The aim is to find the biaxial strain in the (0001) plane that brings the mean nearest-neighbour distance of Ti2SeS3 (P3m1) to 2.413 Å, with a tolerance of 0.001 Å. Runs were done with PBE+D3(BJ) in VASP 6.6.1. The available settings are limited to -2.4, -1.6, -0.8 and 0 %.

Starting at 0 %, the result is 2.430 Å. The value so far is too high. Since stretching a crystal usually moves its atoms apart, the next run uses -0.8 %, which gives 2.424 Å. A linear estimate from the last two runs puts the target at about -2.27 %. The closest setting available, -2.4 %, was used and gives 2.413 Å. With this, the tolerance is satisfied and the search was stopped.

A summary of all runs, in the order of execution, is given here.

| strain (%) | mean nearest-neighbour distance (Å) |
|---|---|
| 0 | 2.430 |
| -0.8 | 2.424 |
| -2.4 | 2.413 |